We look for a mean nearest-neighbour distance of 2.5155 Å, within 0.0300 Å, among 16 crystals of three elements. Each candidate is calculated in turn with PET-MAD-S 1.6 in UPET. For every candidate the mean atomic mass is known in advance. It is given in the table below.

<table>
<tr><th>candidate</th><th>mean atomic mass (u)</th></tr>
<tr><td>ScNbMo2 (P2/m)</td><td>82.4</td></tr>
<tr><td>Al2InN3 (P-3m1)</td><td>35.1</td></tr>
<tr><td>Sn2SeS (Pmn2_1)</td><td>87.1</td></tr>
<tr><td>Lu3ScAg4 (Im-3m)</td><td>125.2</td></tr>
<tr><td>Al3BSb4 (Amm2)</td><td>72.3</td></tr>
<tr><td>Zn3AlGa4 (Imm2)</td><td>62.8</td></tr>
<tr><td>TiTaC2 (P4/mmm)</td><td>63.2</td></tr>
<tr><td>Ga7InN8 (Cmmm)</td><td>44.7</td></tr>
<tr><td>NaAlGe (P4/nmm)</td><td>40.9</td></tr>
<tr><td>Y3AlN4 (P-43m)</td><td>43.7</td></tr>
<tr><td>Ge2SiN4 (I-42d)</td><td>32.8</td></tr>
<tr><td>KScF4 (I-4m2)</td><td>26.7</td></tr>
<tr><td>Pd2Pt4Ge3 (Amm2)</td><td>134.6</td></tr>
<tr><td>Ta2Zn4O9 (P-3c1)</td><td>51.2</td></tr>
<tr><td>LiAsSe2 (Cc)</td><td>60.0</td></tr>
<tr><td>NbTlSi2 (P6_3mc)</td><td>88.4</td></tr>
</table>

For crystals of three elements, earlier results suggest that mean atomic mass and mean nearest-neighbour distance rise together: a higher mean atomic mass usually means a larger mean nearest-neighbour distance. This is how the candidates are chosen.

The search begins with Al2InN3, whose mean nearest-neighbour distance is 2.0957 Å. Too low, so a higher mean atomic mass is wanted next. Al3BSb4, with 72.3 u, gives 2.4945 Å. So this crystal meets the target 2.5155 Å, and no further candidates need to be checked.